Which of 13 crystals of three elements has a bulk modulus of 168.81 GPa, within 7.00 GPa? The bulk modulus is calculated with SevenNet-0 in SevenNet 0.13.0, one candidate at a time. Earlier calculations give the mean nearest-neighbour distance for each candidate. The values are listed below.

| candidate | mean nearest-neighbour distance (Å) |
|---|---|
| Mn3Al3Rh2 (P-6m2) | 2.51 |
| Ni2RuSi6 (P-3m1) | 2.36 |
| HfGeO4 (P4/nbm) | 1.87 |
| Ta2CO (P-6m2) | 2.23 |
| HfTiSi4 (P2/c) | 2.58 |
| NiSiGe (P4/mmm) | 2.41 |
| Al4GaP5 (I-4) | 2.38 |
| Co8Si3Ge5 (R3) | 2.34 |
| Ca4Te3Se (Pm-3m) | 3.16 |
| VGaO3 (R-3) | 1.95 |
| Si4GeSn2 (R3m) | 2.46 |
| FeCoPt (Imm2) | 2.56 |
| Mg6ZnSe7 (R-3m) | 2.74 |

Earlier work on crystals of three elements links mean nearest-neighbour distance to bulk modulus. A larger mean nearest-neighbour distance mostly comes with a lower bulk modulus. The choice of candidates follows this.

First comes Al4GaP5. The calculated bulk modulus is 82.29 GPa.

Since the result is too low, the next choice is VGaO3, with a smaller mean nearest-neighbour distance of 1.95 Å. The calculation gives 192.68 GPa.

The result is above the target, so we pick a crystal with a larger mean nearest-neighbour distance. This is Ta2CO, with 2.23 Å. It yields 234.20 GPa.

The result for Ta2CO moved away from the target, against the rule of thumb. So the mean nearest-neighbour distance is not all that counts. The search continues. Since the result is too high, the next choice is Ni2RuSi6, with a larger mean nearest-neighbour distance of 2.36 Å. The calculation gives 152.31 GPa.

A linear estimate from the last two results points to a mean nearest-neighbour distance of about 2.33 Å. The closest candidate left is Co8Si3Ge5, with 2.34 Å. Its result is 165.88 GPa.

This crystal is the one we were looking for. The search ends after five runs.